We searched 12 crystals that contain ruthenium for one with a density of states near the Fermi level of 0.644 states/eV per atom, to within 0.030 states/eV per atom. Candidates were calculated one after the other with PBEsol in Quantum ESPRESSO 7.5. We did not relax the structures again. They had already been relaxed with PBE. The following table gives the known mean atomic mass of each candidate.

| candidate | structure | mean atomic mass (u) |
|---|---|---|
| BaSrRu2O6 | P4/mmm | 52 |
| NbRu3 | Cu3Au type | 99 |
| RuW3N4 | P3m1 | 89 |
| Hf3CoRu2As3 | Amm2 | 113 |
| NiRu | P4/mmm | 80 |
| TiAlRu2 | P4/mmm | 69 |
| La2TiRuO6 | P4/mmm | 52 |
| Ni2Ru2SiGe | P-6m2 | 70 |
| Cu6PdRuN2 | P4/mmm | 62 |
| Ta3Al3Ru2 | Pmm2 | 103 |
| Ti2Cu3RuW2 | I4mm | 94 |
| Sr2NbRuO6 | I4/m | 47 |

Earlier results for crystals that contain ruthenium show that those with a higher mean atomic mass mostly have a higher density of states near the Fermi level. We use this to guide the choice of candidates. The first candidate is NiRu, whose density of states near the Fermi level comes out as 1.412 states/eV per atom. Too high a value calls for a lower mean atomic mass. The next candidate is Sr2NbRuO6, at 47 u, and it gives 0.341 states/eV per atom. The value lies below the target. A crystal with a higher mean atomic mass is therefore next: TiAlRu2, whose mean atomic mass is 69 u. It gives 0.649 states/eV per atom. That matches the target of 0.644 states/eV per atom, so this is the crystal sought, found after three runs.